## Selecting from crystals of space group Imm2 by volume per atom

Our target is a volume per atom of 30.0 Å³, with a tolerance of 0.5 Å³. The candidates are 10 crystals of space group Imm2. We compute their volumes per atom one by one with LDA in SIESTA 5.4.2. The following table lists the mean atomic mass of each candidate, which is known beforehand.

```
candidate    mean atomic mass (u)
Mo3SnS8                      55.3
ZnCd2Hg2S5                   85.2
Ge9Sn                        77.2
KAlRu2O6                     36.4
Ga5As3N2                     60.1
ZnCd2Hg2Te5                 132.9
GaIn2Sb2As                  103.0
Cu2GeSe3                     72.8
Al2GaAs3                     58.1
ZnCd2Hg2Se5                 108.6
```

We can use a trend found in earlier results for crystals of space group Imm2. In these crystals, the volume per atom is mostly larger where the mean atomic mass is higher. That guides our choice.

We start with Ge9Sn. The calculation gives 23.9 Å³.

The last result lies below the target. We pick GaIn2Sb2As, since its mean atomic mass of 103.0 u is higher. Its result is 30.0 Å³.

This lies within the tolerance. The search therefore stops at this crystal.